Among 13 crystals that contain tungsten, one with a bulk modulus of 61.2 GPa, within 0.5 GPa, was sought. The bulk modulus was calculated for one candidate at a time with the unnamed code at the PBE+D3(BJ) level. The formation energy of each candidate is known from earlier calculations and is listed below.

```
candidate    structure  formation energy (eV/atom)
TaWSe3S           P3m1                       −0.78
NbWSeS3           P3m1                       −0.96
NbWMo2S8         P-6m2                       −1.03
WMoSe4           P-6m2                       −0.62
W2Te3Se          P-3m1                       −0.17
WMoO4            P-6m2                       −1.89
WTeSe            P-6m2                       −0.29
WMoTe4           P-6m2                       −0.17
TaWAs2Cl2        P-6m2                       −0.08
Nb2W2Se7S         P3m1                       −0.73
NbW2MoS8          Pmm2                       −1.02
W2Mo2TeSe6S       P3m1                       −0.59
WMoS4            P-6m2                       −0.99
```

Earlier results for crystals that contain tungsten show that those with a higher formation energy mostly have a lower bulk modulus. This is used to guide the choice of candidates.

The calculations began with WMoTe4, whose bulk modulus came out as 48.4 GPa. A result below the target was obtained, so WMoSe4 was selected, having a lower formation energy of −0.62 eV/atom. The calculation gave 56.5 GPa. A linear estimate from the last two results indicated a formation energy of about −0.88 eV/atom. The nearest remaining candidate, NbWSeS3 (−0.96 eV/atom), yielded 59.4 GPa. Drawing a straight line through the previous two results pointed to a formation energy of about −1.17 eV/atom. Among those left, NbWMo2S8 (−1.03 eV/atom) was closest. Its result was 61.5 GPa. This crystal is therefore the one that was sought, and the search is ended.